Using r2SCAN in VASP 6.6.1, we determine at which strain along [010] under uniaxial stress the transverse strain of Mg3ZnCd2Se3S3 (Cm) comes to 1.0 %, within 0.1 %. For this question, results exist at -3, -1.5, +1.5 and +3 % only.

At -1.5 %, the starting point, the result is 0.5 %. The value so far is too low. Since a crystal that is stretched in one direction usually shrinks across it, the next setting to try is -3 %, which gives 1.0 %. This is close enough to 1.0 % to stop, after two runs in total.